Among 14 crystals of three elements, one is wanted with a Debye temperature of 544.34 K, give or take 20.00 K. The Debye temperature comes from SevenNet-l3i5 calculations in SevenNet 0.13.0, run for one candidate at a time. The mean atomic mass of each candidate is already known and listed below.

\begin{tabular}{lr}
\hline
candidate & mean atomic mass (u) \\
\hline
BaAl4Si3 (P4/mmm) & 41 \\
SiGe5N8 (R-3m) & 36 \\
Os4Si3Ge (R3) & 115 \\
FePdSn2 (P6/mmm) & 100 \\
TaNbO4 (Cmmm) & 56 \\
AlGa2As3 (I-4m2) & 65 \\
YPO4 (I4\_1/amd) & 31 \\
Ga2CO (P3m1) & 42 \\
Cr3NiPb4 (P-3m1) & 130 \\
InAgS2 (R-3m) & 72 \\
BaGeO3 (cubic perovskite) & 52 \\
Fe6Co5Pd (Pmmm) & 61 \\
Ca5Se4O (I4/mmm) & 53 \\
Sc3AlN4 (Pm) & 27 \\
\hline
\end{tabular}

Earlier results for crystals of three elements show that those with a higher mean atomic mass mostly have a lower Debye temperature, which helps guide the choice. The search starts with TaNbO4, which gives 438.13 K. Too low. Moving to a lower mean atomic mass, the next choice is SiGe5N8 (36 u), which yields 770.68 K. A linear estimate based on the last two results gives a mean atomic mass of about 50 u. Since BaGeO3 is nearest among those left, at 52 u, it is calculated next and gives 544.28 K. The result falls within the tolerance, so this crystal is the answer and no more candidates need checking.